Here is the search for a density of 7.14 g/cm³, within 0.30 g/cm³, among 12 crystals of space group Pbcn. Each candidate was calculated in turn with PET-MAD-S 1.6 in UPET.

The table gives the mean atomic mass, known beforehand, for each candidate.

| candidate | mean atomic mass (u) |
|---|---|
| In2O3 | 55.5 |
| SiO2 | 20.0 |
| ZrO2 | 41.1 |
| SnO2 | 50.2 |
| Y2O3 | 45.2 |
| Mo2C | 68.0 |
| W2C | 126.6 |
| GeO2 | 34.9 |
| HfO2 | 70.2 |
| Os2Si3 | 92.9 |
| TiO2 | 26.6 |
| TaAlO4 | 45.3 |

The guide here was a trend from earlier results for crystals of space group Pbcn, in which a higher mean atomic mass mostly comes with a higher density. First up was TiO2, with a result of 4.32 g/cm³. With the result too low, SnO2 came next because of its higher mean atomic mass (50.2 u). It gave 7.03 g/cm³. Since this is within the tolerance, this crystal is the answer, found after two runs.